The question was which of 9 crystals of space group Pmmn has a formation energy of -1.90 eV/atom, to within 0.07 eV/atom. I calculated the formation energy for one candidate at a time with LDA in Quantum ESPRESSO 7.5.

For each candidate, the mean nearest-neighbour distance is known from earlier work, and I've listed it below.

| candidate | mean nearest-neighbour distance (Å) |
|---|---|
| Ti3Cu2Ag | 2.56 |
| Ti3AlCu2 | 2.57 |
| Ag2PdSn | 2.76 |
| ScAlN2 | 2.06 |
| AlNi | 2.44 |
| Ni3Mo | 2.45 |
| ZrTiSi4 | 2.51 |
| ScInN2 | 2.22 |
| ZrSiO4 | 1.87 |

Within crystals of space group Pmmn, earlier results point to a higher formation energy for those with a larger mean nearest-neighbour distance in most cases, so I used that as a guide. First up was ZrTiSi4, at -0.71 eV/atom. Since the result is above the target, I picked ScInN2, whose mean nearest-neighbour distance is smaller, at 2.22 Å. It came out at -1.15 eV/atom. With the result too high, I turned to ScAlN2, which has a smaller mean nearest-neighbour distance (2.06 Å), and obtained -1.88 eV/atom. This crystal fits the target, so no further candidates needed checking.